Calculations with PBEsol in the unnamed code were used to find the pressure giving Zr (hcp) a density of 6.88 g/cm³, within 0.02 g/cm³. No runs were possible between or beyond the listed settings, which were 0, 2, 4 and 6 GPa.

A first run at 0 GPa gave 6.74 g/cm³. The value so far was too low. Since pressure raises the density, the next run used 2 GPa, which gave 6.88 g/cm³. The value lay within the tolerance, which ended the search.